Sought is the one among 14 crystals of space group P4mm whose maximum zone-centre phonon frequency without LO shift equals 283.5 cm⁻¹ within 20.0 cm⁻¹. Each candidate is calculated in turn with PET-OMat-S using UPET.

Listed below is the mean nearest-neighbour distance for each candidate, as found in earlier calculations.

| candidate | mean nearest-neighbour distance (Å) |
|---|---|
| Be3Pb3Se4S2 | 2.35 |
| Cd3CoNi3Ag | 2.61 |
| MnFe2Ni5Pt2 | 2.53 |
| Fe2Cu2AsP | 2.29 |
| KVSO2 | 2.11 |
| Ta3SbO10 | 1.92 |
| NbCo2Mo | 2.53 |
| FeNi4Pd2Pt | 2.54 |
| ScZrMnCo | 2.73 |
| Ni2Pd2SiGe | 2.37 |
| Al3CoCuPt | 2.55 |
| Mn3Fe3Sn2 | 2.68 |
| Li4Mn4As3P | 2.47 |
| MnCo2Pt | 2.52 |

Since earlier results for crystals of space group P4mm show a lower maximum zone-centre phonon frequency without LO shift mostly where the mean nearest-neighbour distance is larger, the candidates are chosen with this in mind.

A first calculation, for NbCo2Mo, yields a maximum zone-centre phonon frequency without LO shift of 223.6 cm⁻¹. With the value below the target, MnCo2Pt is tried next for its smaller mean nearest-neighbour distance of 2.52 Å. The result is 271.4 cm⁻¹. That is close enough to 283.5 cm⁻¹, so the search stops after two runs.